Reaching a target volume per atom in TlCu2Te2 (I4/mmm) by adjusting the biaxial strain in the (001) plane

The question here is at which biaxial strain in the (001) plane the volume per atom of TlCu2Te2 (I4/mmm) reaches 24.67 Å³, within 0.01 Å³. We answer it with PET-MAD-S 1.6 calculations in UPET. The available settings are limited to -0.5, 0, +0.5 and +1 %.

We start at 0 % and get 24.77 Å³.

Our current value is too high, and stretching a crystal usually gives it more volume. The search therefore moves to -0.5 %, which gives 24.67 Å³. This lies within the tolerance around the target of 24.67 Å³, and the search stops after two runs.